Using UPET and PET-OMAD-S, we look for the pressure at which the calculated lattice parameter a of LiZrPt2 (Heusler) equals 6.31 Å, allowing a deviation of 0.01 Å. For this task, the runs have been set up at 0, 2, 4 and 6 GPa and at no other settings.

At 6 GPa, where we start, the calculation gives 6.26 Å. Since the value is too low and pressure usually shortens the lattice parameters, there is no need to test settings on the other side. The next run, at 2 GPa, produces 6.31 Å. This result is within the tolerance, which completes the search.